BeTe (zinc blende): finding the share of Be replaced by Mg that gives the wanted maximum zone-centre vibration frequency

Using LDA in VASP 6.6.1, I searched for the share of Be replaced by Mg at which BeTe (zinc blende) has a maximum zone-centre vibration frequency of 487 cm⁻¹, within 10 cm⁻¹. The available runs are at 0, 25, 75 and 100 %, and computing at any other setting was not possible.

I began at 75 % and got 419 cm⁻¹. Since the value is too low and a single point gives no direction, I tried 25 % next, which gives 491 cm⁻¹. Close enough: the result is within tolerance, and two runs were needed in total. By interpolation between the runs, the setting for exactly 487 cm⁻¹ is near 27.8 %.